### Finding the biaxial strain in the (0001) plane that gives LaGaO3 (R-3c) a chosen volume per atom

Our question is at what biaxial strain in the (0001) plane the volume per atom of LaGaO3 (R-3c) reaches 12.056 Å³, allowing a tolerance of 0.040 Å³. To answer it, we run calculations with r2SCAN in the unnamed code. Only 0, +1.2, +2.4 and +3.6 % are available as settings for the runs, and any answer must be chosen from among them.

Our first calculation, at +3.6 %, yields 12.387 Å³. With a value that is too high, we can use what physics tells us to pick the next setting. In this case stretching a crystal usually gives it more volume, which points toward +2.4 %, and that setting gives 12.184 Å³.

If we draw a straight line through the two most recent results, it meets the target near +1.6 %. We therefore run at +1.2 %, the closest available setting, and get 11.985 Å³. Here the search ends without a match. The settings +1.2 % and +2.4 % sit next to each other, and the target 12.056 Å³ falls between their results, but both miss it by more than the tolerance allows. The nearest is +1.2 %, which gives 11.985 Å³, and drawing a straight line between the two results suggests the target would be met at about +1.6 %.